Sought: the pressure that brings the volume per atom of GaN (zinc blende) to 11.09 Å³, within 0.02 Å³. Each run uses Tersoff in LAMMPS 22 Jul 2025. Runs are restricted to 0, 2, 4, 6 and 8 GPa, and the search is confined to these settings.

First, 0 GPa: the run gives 11.38 Å³. It is known that pressure lowers the volume per atom. Because the current value is too high, the next run used 2 GPa and obtained 11.27 Å³. By a straight line through the last two runs, the target lies at about 5.3 GPa. Taking the nearest setting, 6 GPa, the result is 11.08 Å³. This is within the tolerance. The search is complete after three runs.